This search determines the biaxial strain in the (010) plane that brings the band gap of GaIn2N3 (Cm) to 0.23 eV, within 0.01 eV. Calculations use PBEsol and are performed in Quantum ESPRESSO. Runs are available only at the following settings: -1.5, -1, -0.5 and 0 %.

First run: setting 0 %, result 0.18 eV.

Run 1 was made at an extreme setting, and its result was too low. The search therefore continues on one side only, with -0.5 %. Result: 0.23 eV.

This is within the tolerance, and the search ends.